Finding the share of Si replaced by Sn that gives Si3Ge3N8 (Pm) a desired mean nearest-neighbour distance

The question here is at which share of Si replaced by Sn the mean nearest-neighbour distance of Si3Ge3N8 (Pm) reaches 1.850 Å, within 0.007 Å. Calculations with PBE in VASP are used to answer it. Calculations are available only at the following settings: 0, 33.3, 66.7 and 100 %.

The search opens with a run at 100 %, which gives 1.910 Å. Starting at the limit of the range, the first run gave too high a value. The remaining settings all lie on one side of it. Of these, 33.3 % comes next. Its run gives 1.802 Å. Following a straight line through the previous two results leads to about 63 %, so the next run is at 66.7 %. It gives 1.848 Å. This is close enough to 1.850 Å to end the search, which took three runs in total.